The volume per atom of crystals of space group P1: a screening

We search 12 crystals of space group P1 for one whose volume per atom equals 27.21 Å³ within 0.50 Å³. Each candidate in turn gets a calculation with PBEsol in VASP 6.6.1.

For every candidate, we already know the mean atomic mass, listed here:

| candidate | mean atomic mass (u) |
|---|---|
| In10SbAs6P3 | 91 |
| MgZnCd2Te2S2 | 79 |
| LaYSiGeO7 | 40 |
| AlAgSiTeSe3 | 75 |
| ZrGe2S2O4 | 41 |
| Rb8SiGeO8 | 51 |
| K4Zn3CdO6 | 40 |
| K2H4BrCl5O2 | 27 |
| Ga2HgS4 | 67 |
| Si4Ge4SnPb3 | 95 |
| SnO2 | 50 |
| Al3GaIn6B2Sb12 | 97 |

The choice follows a trend from earlier results for crystals of space group P1: those with a higher mean atomic mass mostly have a larger volume per atom.

1. Starting with AlAgSiTeSe3, we find a volume per atom of 25.30 Å³.
2. The result lies below the target. We therefore turn to MgZnCd2Te2S2, whose mean atomic mass of 79 u is higher, and obtain 27.08 Å³.

This value meets the target of 27.21 Å³, so the search has found its crystal.